Here the task is to tune the pressure until the mean nearest-neighbour distance of LaLuAl2O6 (P4/mmm) is 2.023 Å, within 0.001 Å. The runs are done with PBE in VASP. The settings you can choose from are 0, 2, 4 and 6 GPa, and nothing in between can be run.

Starting at 4 GPa, we obtain 2.010 Å. We move to 2 GPa, since the value so far is too low and pressure usually brings the atoms closer together. This run gives 2.016 Å. A straight line through the last two runs reaches the target at about -0.3 GPa. The nearest available setting is 0 GPa, which gives 2.023 Å. This is within the tolerance, so the search ends here.